The target is a lattice parameter c of 5.8164 Å for Sr2ZrHfO6 (Amm2), within 0.0040 Å, and the variable to adjust is the pressure. Each run was a calculation with PBE in VASP. The calculations were limited to the settings 0, 2, 4 and 6 GPa. Any answer therefore refers to one of these values rather than to a point in between.

At 2 GPa, the first calculation gives 5.8724 Å. It is known that pressure usually shortens the lattice parameters. As the result up to this point was too high, this pointed towards 4 GPa, which gave 5.8438 Å. A linear estimate from the last two runs puts the target at roughly 5.9 GPa, so the next run was at 6 GPa, the closest setting available. It gives 5.8180 Å. This is close enough to 5.8164 Å to meet the tolerance, and so the search ended.

The following table brings together all of the runs, listed in the order they were completed.

```
pressure (GPa)	c (Å)
2	5.8724
4	5.8438
6	5.8180
```